The task for BaS (rock salt) is to find the pressure that brings its isotopically pure lattice thermal conductivity at 300 K to 13.78 W/(m K), within 0.30 W/(m K), using PBEsol calculations in Quantum ESPRESSO 7.5. Runs can be done at 0, 1.5, 3 and 6 GPa only.

First run at 0 GPa: 7.39 W/(m K).

Undershoot on run one, taken at the limit of the settings. Moving inward to 3 GPa, the value is 10.01 W/(m K).

A straight line through the last two runs reaches the target near 7.3 GPa. The nearest available setting is 6 GPa, which gives 13.75 W/(m K).

This meets the tolerance. Search finished.